Calculations with WC in SIESTA 5.4.2 were used to establish at which thickness of a film with (001) faces the band gap of Na4SnS4 (P-42_1c) comes to 2.14 eV, with a tolerance of 0.01 eV. The geometries were taken from an earlier relaxation with PBE. Of all conceivable settings, runs are possible only at 3.5, 7, 10.5 and 14 Å.

At 3.5 Å, the first calculation yielded 2.20 eV. A value that was too high was obtained with the first run, which used an extreme setting. Settings on one side only are left to be tried. 10.5 Å was run next and yielded 2.08 eV. Since the target is bracketed by the runs at 3.5 Å and 10.5 Å, the next run was placed at 7 Å, giving 2.14 eV. The target of 2.14 eV is thereby met within the tolerance, and the search was stopped.